Which of the crystals of the CdI2 type has the wanted maximum zone-centre phonon frequency without LO shift?

Using VASP with PBEsol, candidates from 14 crystals of the CdI2 type are calculated one by one until the maximum zone-centre phonon frequency without LO shift matches 349 cm⁻¹ within 8 cm⁻¹.

Below, the known mean atomic mass of each candidate is listed:

| candidate | mean atomic mass (u) |
|---|---|
| In2Ni | 96.1 |
| Cu2Rh | 76.7 |
| PdTe2 | 120.5 |
| Ag2F | 78.2 |
| Cu2Au | 108.0 |
| FeNi2 | 57.7 |
| CoNi2 | 58.8 |
| Al2Cu | 39.2 |
| Co2Cu | 60.5 |
| LiAu2 | 133.6 |
| Ni2Pd | 74.6 |
| IrRu2 | 131.5 |
| Co2Pd | 74.8 |
| BaSi2 | 64.5 |

For crystals of the CdI2 type, the mean atomic mass and the maximum zone-centre phonon frequency without LO shift mostly move in opposite directions in earlier results, with a higher mean atomic mass going with a lower maximum zone-centre phonon frequency without LO shift. The choice below follows this.

Starting with Co2Pd, the result is 298 cm⁻¹. Too low. A lower mean atomic mass is needed, so FeNi2 (57.7 u) is next, giving 298 cm⁻¹. The result is too low, so the search moves to a lower mean atomic mass. For Al2Cu, with 39.2 u, the value is 347 cm⁻¹. That is within the tolerance, so this crystal is the answer, found after three runs.